This section looks for one among 10 crystals of space group P-3m1 with a mean nearest-neighbour distance of 2.8550 Å, within 0.0400 Å. Candidates are calculated one at a time with PET-OMat-S in UPET 0.3.1. For each candidate, the known mean atomic mass is listed below.

\begin{tabular}{lr}
\hline
candidate & mean atomic mass (u) \\
\hline
Al6Ni2Ru & 42.3 \\
BaSrNi2S6 & 53.5 \\
LiHgB2C2 & 42.2 \\
HgPt2Te3 & 162.3 \\
CdCu2SnO4 & 52.8 \\
SrCaCu2Sb2 & 83.1 \\
CaMg2P2 & 30.1 \\
ZnNiTe2 & 94.8 \\
Mn3Fe2Pt & 78.6 \\
NaLiAg2Te2 & 83.5 \\
\hline
\end{tabular}

The choice is guided by earlier results. For crystals of space group P-3m1, those with a higher mean atomic mass mostly show a larger mean nearest-neighbour distance.

The search starts with NaLiAg2Te2. It gives 2.9485 Å. This is too high. So the next candidate should have a lower mean atomic mass. It is Mn3Fe2Pt, with a mean atomic mass of 78.6 u. It gives 2.4603 Å. The value is too low. So the search moves to a higher mean atomic mass. The next candidate is SrCaCu2Sb2 (83.1 u), which gives 2.8450 Å. This crystal fits. Three runs were made in all.